Screening of crystals of space group C222 for a given density

Calculations with SevenNet-l3i5 in SevenNet are used to find which of 16 crystals of space group C222 has a density of 8.3 g/cm³ to within 0.2 g/cm³, treating one candidate at a time.

The following table lists the candidates with their previously known mean atomic mass.

| candidate | mean atomic mass (u) |
|---|---|
| AuHgSn8 | 135 |
| HfTi3O8 | 38 |
| Ti2GeO6 | 29 |
| ZrHf2O6 | 60 |
| GaInSb2 | 107 |
| Zr3HfO8 | 48 |
| CoAuSn8 | 121 |
| Hf2CoNi3Si4 | 70 |
| NbSi4Ge6Sn | 63 |
| In8CdAu | 123 |
| Ti4GeSnO12 | 32 |
| ZrSi2O6 | 27 |
| NiCuSn8 | 107 |
| Hf3TiO8 | 59 |
| Ta2NbSi6 | 69 |
| Hf2GeO6 | 58 |

Among crystals of space group C222, earlier results indicate that a higher mean atomic mass mostly goes with a higher density. The search uses this as a guide.

Beginning with Hf2GeO6, the calculation yields a density of 4.4 g/cm³. The result lies below the target. Moving to a higher mean atomic mass, the next candidate is CoAuSn8 (121 u), which gives 8.2 g/cm³. This lies within the tolerance, and the crystal is accordingly the one being looked for.